Which of 10 crystals that contain mercury has a maximum zone-centre phonon frequency without LO shift of 767.19 cm⁻¹, within 20.00 cm⁻¹? I calculate the maximum zone-centre phonon frequency without LO shift with MACE-MPA-0 in MACE, one candidate at a time.

The table below lists the mean atomic mass of each candidate, which is already known.

```
candidate     structure  mean atomic mass (u)
ZnCd2HgSe4           Pm                   101
Hg6SeS5            P3m1                   120
Zn2BeHg2O5         C2/m                    62
CaHgSeO            P3m1                    84
HgSiBiN            P3m1                   113
Be3HgSeS3          P3m1                    50
HgS         zinc blende                   116
HgPb2TeO6         Fm-3m                    84
Sr2HgOsO6         Fm-3m                    66
HgPt3O6            Cmmm                    88
```

Earlier results for crystals that contain mercury show that those with a higher mean atomic mass mostly have a smaller value of maximum zone-centre phonon frequency without LO shift. I use this to choose the next candidate.

For HgSiBiN, the first candidate, the maximum zone-centre phonon frequency without LO shift comes out as 726.63 cm⁻¹. Below the target. A crystal with a lower mean atomic mass comes next, HgPt3O6 with 88 u, giving 590.08 cm⁻¹. The rule of thumb fails for HgPt3O6: its result is further from the target. So the mean atomic mass does not settle it, and I keep searching. Since the value lay below the target, the next candidate was Sr2HgOsO6, which has a lower mean atomic mass of 66 u, and its calculation returned 770.38 cm⁻¹. This is the crystal I was looking for, so the search ends here.